Task: find the biaxial strain in the (010) plane at which ZrHf3N4 (C2/m) has a mean nearest-neighbour distance of 2.20 Å (tolerance 0.01 Å). Method: MACE-MPA-0, in MACE. Given: calculations can be carried out at -3, -2, -1 and 0 % and at no intermediate or further setting.

First run, at −1 %: 2.24 Å.

It is known that stretching a crystal usually moves its atoms apart. With the value too high, the search moves to −3 %, which gives 2.20 Å.

The result lies within the tolerance around the target 2.20 Å. The search stops after two runs.